**Solving for biaxial strain in the (100) plane: the density of LaTa2AlO8 (C2)**

We look for the biaxial strain in the (100) plane that brings the density of LaTa2AlO8 (C2) to 6.585 g/cm³ within 0.020 g/cm³, using MACE-MPA-0 in MACE. The set of possible settings consists of -1, 0, +1 and +2 % and nothing in between.

We start at +2 % and obtain 6.495 g/cm³. The current result is too low. We use the fact that stretching a crystal usually lowers its density and choose 0 % as the next setting. This run gives 6.698 g/cm³. A linear estimate puts the target at about +1.1 %. The closest available setting is +1 %, which yields 6.596 g/cm³. With this run the target 6.585 g/cm³ is met within the tolerance. The search is complete after three runs.